The task is to find, among 14 crystals of space group Imm2 that contain silicon, the one with a formation energy of 0.286 eV/atom within 0.040 eV/atom. Calculations with PBE in GPAW treat the candidates one by one. For each candidate, the mean nearest-neighbour distance is already known from earlier calculations:

| candidate | mean nearest-neighbour distance (Å) |
|---|---|
| Si3Ge2Sn | 2.462 |
| BaZrSi2Ge2 | 2.626 |
| LaZn2Si2 | 2.612 |
| LaCeAl2Si2 | 2.705 |
| SrZrSi2Ge2 | 2.611 |
| SnGeSiC | 2.017 |
| Li3SiC2 | 1.872 |
| CaZrSi2Ge2 | 2.597 |
| SiGe5 | 2.453 |
| HfTi3Si8 | 2.520 |
| ScZr3Si4 | 2.600 |
| Si3GeC2 | 2.000 |
| Ta2W2Si7Ge | 2.666 |
| NaLiSi2 | 2.535 |

Earlier results for crystals of space group Imm2 that contain silicon show that those with a larger mean nearest-neighbour distance mostly have a lower formation energy. This guides the choice of candidates.

Starting with ScZr3Si4, the search obtains -0.921 eV/atom.

Too low. A candidate with a smaller mean nearest-neighbour distance follows, namely Li3SiC2 at 1.872 Å, and yields 0.288 eV/atom.

This crystal is the one the search looks for, so the search stops here.